The question is which of 9 crystals that contain barium has a volume per atom of 18.13 Å³, within 0.70 Å³. We calculate the volume per atom one candidate at a time, with PBE in VASP 6.6.1. The table below lists the known mean atomic mass of each candidate.

```
candidate    structure  mean atomic mass (u)
BaSrTa2O6       P4/mmm                    68
Ba2VAlSe6       P4/mmm                    83
BaTiO3            Amm2                    47
BaS          rock salt                    85
Ba7CaZr8O24      Pm-3m                    53
Ba3ZrRu2O9       P-3m1                    57
Ba2LaTaO6         Amm2                    69
BaIn2Ni4Si4      I-42m                    65
Ba3CaCl8         Pm-3m                    61
```

In earlier results for crystals that contain barium, the mean atomic mass and the volume per atom mostly rise together: a higher mean atomic mass tends to come with a larger volume per atom. This informs which candidate we take.

The first candidate is BaIn2Ni4Si4, and its volume per atom comes out as 16.98 Å³. The value falls short, so we go to BaSrTa2O6, whose mean atomic mass of 68 u is higher. We obtain 13.76 Å³. The result for BaSrTa2O6 went against the rule of thumb, away from the target. This shows the mean atomic mass is not the whole story, and the search continues. Since the value is too low, we pick a candidate with a higher mean atomic mass. That is Ba2VAlSe6, at 83 u, which yields 25.69 Å³. A straight line through the last two results puts the target at a mean atomic mass of about 73 u. Of the remaining candidates, Ba2LaTaO6 comes nearest (69 u), and it gives 18.41 Å³. So this is the crystal in question, and no further candidates need to be checked.